Problem: which of 8 crystals of space group Fm-3m has a transverse speed of sound of 2.16 km/s, within 0.10 km/s? The transverse speed of sound is calculated with PET-OMAD-S in UPET 0.3.1, one candidate at a time. The candidates, with their known mean atomic mass:

| candidate | mean atomic mass (u) |
|---|---|
| Ba3Li | 104.7 |
| Sr6HfO8 | 55.5 |
| Sr6TiO8 | 46.8 |
| Ta3V | 148.4 |
| La6AlInN2 | 100.3 |
| Rb2NbSbO6 | 48.2 |
| Sr6ZrO8 | 49.7 |
| Cs2AgAsBr6 | 92.8 |

Among crystals of space group Fm-3m, a higher mean atomic mass has mostly gone with a lower transverse speed of sound in earlier results. The search uses this as a guide. The first candidate is Ta3V. Its transverse speed of sound comes out at 1.25 km/s. Too low. Next is a crystal with a lower mean atomic mass, namely Ba3Li (104.7 u), which gives 0.96 km/s. The result for Ba3Li moved away from the target, against the rule of thumb. The mean atomic mass is therefore not all that counts. The search continues. To raise the result, Sr6ZrO8 is taken next, with a lower mean atomic mass of 49.7 u. It gives 3.37 km/s. Since the value exceeds the target, we move to a higher mean atomic mass and take La6AlInN2, whose mean atomic mass is 100.3 u. The result is 2.19 km/s. La6AlInN2 meets the target with 2.19 km/s, after four runs.